**A crystal with the wanted band gap, picked from crystals that contain rubidium**

Goal: find which of 10 crystals that contain rubidium has a band gap of 4.8 eV, within 0.2 eV. We calculate the band gap one candidate at a time with PBE in the unnamed plane-wave code. The table below gives the formation energy of each candidate, taken from earlier calculations.

```
candidate          formation energy (eV/atom)
Rb2ReF6 (P-3m1)                         -2.50
Rb5NaSe3 (P-62m)                        -0.93
RbCl (rock salt)                        -1.99
RbGaF4 (I-4m2)                          -2.67
Rb2Li2AsBr (R3m)                        -0.69
RbZn2AsSe (I-4m2)                       -0.45
RbCd2AsSe (I-4m2)                       -0.47
RbKCl2 (P4/mmm)                         -1.99
RbAu (CsCl type)                        -0.27
RbPH2O4 (Fdd2)                          -1.83
```

The choice is guided by earlier results for crystals that contain rubidium, where a higher formation energy mostly came with a smaller band gap.

We started with RbGaF4. Its band gap comes out at 5.4 eV. Since the value exceeds the target, the next candidate is RbCl, whose formation energy is higher at -1.99 eV/atom. Its result is 4.8 eV. So this crystal is the one the search was after. Done after two runs.